The target is a mean nearest-neighbour distance of 2.514 Å ± 0.001 Å for SiGeSn (Cm). The required biaxial strain in the (100) plane is found from PBE runs in the unnamed code. Calculations are available only at -0.8, 0, +0.8 and +1.6 %.

At 0 %, the result is 2.497 Å. The result so far is too low. Given that stretching a crystal usually moves its atoms apart, +1.6 % is run next and yields 2.514 Å. This meets the target of 2.514 Å within tolerance, ending the search after two runs.